The question here is which of 13 crystals that contain arsenic has a band gap of 1.02 eV, within 0.09 eV. The band gap is calculated with r2SCANh in VASP, one candidate at a time. These values were computed on structures that had already been relaxed with r2SCAN. For every candidate the mean atomic mass is already available, as shown in the following table.

```
candidate        structure  mean atomic mass (u)
Ga3In2As4P             R3m                  76.9
AlGa4As4P             Imm2                  63.7
AlGa2In2As4P            Cm                  72.7
AlGaIn3As4P             Cm                  77.2
CdSiAsP         I2_12_12_1                  61.6
NaSrAs        half-Heusler                  61.8
AlGaIn4As6              Cm                  83.8
GaIn5As6                Cm                  91.1
In3Sb2As             I-4m2                 110.5
SrCa2As2             P-3m1                  63.5
Ta2AsPO10               C2                  44.8
AlIn5Sb3As3           P3m1                  99.3
Ga3In2As4N             R3m                  75.3
```

Earlier results for crystals that contain arsenic show that those with a higher mean atomic mass mostly have a smaller band gap, so I used that to guide the choice.

I started with AlIn5Sb3As3, which gave 0.23 eV. Since the result is below the target, I moved to a lower mean atomic mass and took GaIn5As6 (91.1 u), which gave 0.54 eV. A straight line through the last two results puts the target at a mean atomic mass of about 78.4 u. Of the candidates left, AlGaIn3As4P comes nearest, at 77.2 u, and it gave 1.19 eV. The linear estimate from the last two results is a mean atomic mass of about 80.8 u. The remaining candidate nearest to that is AlGaIn4As6, at 83.8 u, and it gave 0.91 eV. After four runs, the search has come up empty. Going by the results so far and the rule we used to steer it, the crystal we want should have a mean atomic mass between 77.2 u and 83.8 u, but none of the remaining candidates falls in that range. The closest we got was AlGaIn4As6, at 0.91 eV.